A target volume per atom among crystals that contain niobium

This section looks for a crystal among 12 crystals that contain niobium whose volume per atom is 11.65 Å³, within 0.40 Å³. Candidates are calculated one after another with LDA in SIESTA 5.4.2.

Already available for all candidates is the mean atomic mass, given in this table.

```
candidate	structure	mean atomic mass (u)
TiNbB2	P4/mmm	40.60
TaNb7N8	Fmm2	58.96
ZrTa2NbSi2	Fmm2	100.37
NbPt3Se8	P2/m	109.16
TaNbN2	P3m1	75.47
Nb3WTe8	Imm2	123.61
TaNbP2	Imm2	83.95
NbRhIr2	P4/mmm	145.06
TiNbVMoSi4	Pmm2	50.00
NaNbO3	Amm2	32.78
NaNb2HO6	R3	30.58
HfNbO4	P2_1	55.90
```

For crystals that contain niobium, earlier results suggest that the volume per atom is mostly larger where the mean atomic mass is higher. Candidates are chosen with this in mind. A first calculation for TiNbVMoSi4 yields a volume per atom of 14.17 Å³. Since the value is above the target, a candidate with a lower mean atomic mass is chosen: NaNb2HO6, at 30.58 u. Its result is 11.37 Å³. The search ends here, since this crystal meets the target of 11.65 Å³.